Among 12 films that contain nitrogen, we look for an ionisation energy of 3.325 eV, to within 0.100 eV, running PBE in CP2K for one candidate after another. Relaxation of the structures had been done with PBEsol ahead of these runs.

From earlier calculations, each candidate has a known band gap:

```
candidate         crystal structure    film  band gap (eV)
Al2GaInN4(11-20)               P3m1   6.5 Å            1.5
GeSnN2(010)                    Ima2  11.5 Å            0.7
GaAgBrN(11-20)                  R3m  10.0 Å            0.7
AlN(110)                  rock salt  21.5 Å            1.3
Li2ZrN2(10-11)                P-3m1   7.5 Å            1.0
Y2ScGaN4(11-20)                 R3m   8.2 Å            0.7
GaInAsN(11-20)                 P3m1   5.6 Å            0.5
Y3AlN4(11-20)                  R-3m   5.0 Å            0.3
TiSiN2O(010)                     Cc  11.6 Å            1.8
Sr3GaN3(0001)                P6_3/m  10.7 Å            0.8
YSc3InN5(010)                  Imm2   4.6 Å            1.1
Sc5AlN6(100)                   C2/m   6.6 Å            0.4
```

Guiding the choice is a trend from earlier results for films that contain nitrogen: those with a larger band gap mostly have a higher ionisation energy.

With TiSiN2O(010) as the starting point, the result is 5.244 eV.

Too high. Turning to a smaller band gap, the next candidate is Li2ZrN2(10-11) (1.0 eV), which gives 3.445 eV.

From the last two results, a straight line points to a band gap near 0.9 eV. Running Sr3GaN3(0001), at 0.8 eV, gives 3.406 eV.

This is the crystal that was looked for. It meets 3.325 eV, and the search needed three runs.